We search 12 crystals of space group Cmmm for a volume per atom of 10.229 Å³, within 0.200 Å³, and calculate the volume per atom for one candidate at a time with PBE in VASP 6.6.1. Before the search, we collect the known mean atomic mass of every candidate in a table.

```
candidate   mean atomic mass (u)
Cr3MoO8                    31.66
Zr4ZnAg                    89.69
Ti3TaO8                    37.71
MgZnGe2O4                  37.37
HfNbCo4Si4                 61.95
ErLu4V2B7                  74.62
TiGeO4                     30.75
SrCaTi2O6                  31.94
V4CN3                      32.23
CoRu7                      95.80
Fe2CoCu                    58.54
TiW5                      161.18
```

For crystals of space group Cmmm, earlier results link a higher mean atomic mass to a larger volume per atom in most cases, and this guides the choice. We start with CoRu7, whose volume per atom comes out at 13.911 Å³. With the result above the target, we turn to a lower mean atomic mass. The candidate Fe2CoCu has a mean atomic mass of 58.54 u and gives 11.573 Å³. A linear estimate from the last two results points to a mean atomic mass of about 37.12 u. MgZnGe2O4 comes closest among those left, with 37.37 u, and gives 12.042 Å³. Against the rule of thumb, MgZnGe2O4 takes us further from the target. The mean atomic mass alone does not decide the outcome, and we go on. To bring the result down, we look for a crystal with a lower mean atomic mass. TiGeO4, at 30.75 u, gives 10.253 Å³. The search stops here, after four runs, because this crystal meets the target closely enough.